Matching a chosen bulk modulus within crystals of space group Amm2

Which of these 10 crystals of space group Amm2 comes to a bulk modulus of 313 GPa within 3 GPa? Candidates are taken one at a time, with r2SCAN calculations in VASP. From earlier work, the volume per atom of each candidate is as follows.

| candidate | volume per atom (Å³) |
|---|---|
| In4SbP3 | 27.984 |
| Si7Ge | 20.402 |
| AlIn3O4 | 16.793 |
| Ga4SbP3 | 22.246 |
| B4SbP3 | 13.177 |
| Si7C | 17.421 |
| AlB3N4 | 7.039 |
| GaB3Sb4 | 20.720 |
| Cd4SeS3 | 26.292 |
| AlIn3SbP3 | 26.521 |

For crystals of space group Amm2, earlier data show a lower bulk modulus mostly accompanying a larger volume per atom. That trend informs which candidate comes next.

The calculation for Si7C, the first candidate, gives 106 GPa.

Below target, hence a candidate with a smaller volume per atom: B4SbP3, with 13.177 Å³, giving 147 GPa.

That is too low, so a crystal with a smaller volume per atom is next: AlB3N4, whose volume per atom is 7.039 Å³. It gives 314 GPa.

That matches the target of 313 GPa. Search closed after three runs.